### Finding the strain along [0001] under uniaxial stress that gives GaInP2 (P3m1) the Poisson's ratio we want

We want the strain along [0001] under uniaxial stress at which the Poisson's ratio of GaInP2 (P3m1) reaches 0.2656, within 0.0010, and we find it with PBEsol calculations in Quantum ESPRESSO 7.5. We can only run calculations at 0, +1.2, +2.4 and +3.6 %, so those are the settings we have to work with.

At +2.4 %, our first calculation gives 0.2573.

That lands below the target. To see which way to go, we run a second time at +3.6 % and get 0.2486.

A straight line through the last two runs hits the target at about +1.3 %. The nearest setting we can use is +1.2 %, and it gives 0.2656.

That falls inside the tolerance around the target, and we are done after three runs.

Below, the runs appear in the order we made them, each one as described above.

```
strain (%)  Poisson's ratio
2.4                  0.2573
3.6                  0.2486
1.2                  0.2656
```